Calculations with SevenNet at the SevenNet-l3i5 level were carried out candidate by candidate to find which of 8 crystals of space group Pmma has a longitudinal speed of sound of 4.974 km/s within 0.100 km/s. From earlier calculations, the mean nearest-neighbour distance is available for all candidates. These values are listed below.

| candidate | mean nearest-neighbour distance (Å) |
|---|---|
| TiSiO4 | 1.689 |
| TaNbN2 | 2.225 |
| SiSn | 2.510 |
| CaScAl4 | 2.880 |
| TaNbC2 | 2.245 |
| GeSn | 2.594 |
| HfPdSi2 | 2.569 |
| PtW | 2.754 |

The choice among the candidates is guided by earlier results for crystals of space group Pmma, in which a larger mean nearest-neighbour distance mostly came with a lower longitudinal speed of sound.

1. For the first candidate, TaNbN2, the calculation gives 6.844 km/s.
2. The value lies above the target, and the next candidate, GeSn, has a larger mean nearest-neighbour distance of 2.594 Å. It yields 3.636 km/s.
3. On a linear estimate, the target should be met at a mean nearest-neighbour distance near 2.440 Å. SiSn, with a mean nearest-neighbour distance of 2.510 Å, is the nearest of the remaining crystals and gives 4.528 km/s.
4. Being too low, this led us to a candidate with a smaller mean nearest-neighbour distance, namely TaNbC2 (2.245 Å), for which the calculation gives 6.819 km/s.

The search therefore concludes without finding a suitable crystal. According to the guiding rule and the values obtained so far, the mean nearest-neighbour distance of the wanted crystal should lie between 2.245 Å and 2.510 Å, but every untried candidate lies outside this window. The nearest value, 4.528 km/s, was found for SiSn.